### Finding the right strain along [110] under uniaxial stress for a chosen mean nearest-neighbour distance in InSb (zinc blende)

Calculations with PBE+D3, run in CP2K 2026.2, are used to find the strain along [110] under uniaxial stress that brings the mean nearest-neighbour distance of InSb (zinc blende) to 2.8604 Å, allowing 0.0003 Å either way. Only certain settings are open to the calculations here, namely -2, -1, 0, +1 and +2 %.

The first run, at 0 %, gives 2.8586 Å.

At this point the value is too low. It is well established that stretching a crystal usually moves its atoms apart, so +1 % is the sensible next step. It gives 2.8596 Å.

The linear estimate from the two latest runs is about +1.8 %. Running at +2 %, the nearest possible setting, gives 2.8603 Å.

The search is over: the run at +2 % gives 2.8603 Å, which meets the target of 2.8604 Å. It took three runs.

For reference, all the runs are gathered in the table that follows, in the order they were made.

| strain (%) | mean nearest-neighbour distance (Å) |
|---|---|
| 0 | 2.8586 |
| 1 | 2.8596 |
| 2 | 2.8603 |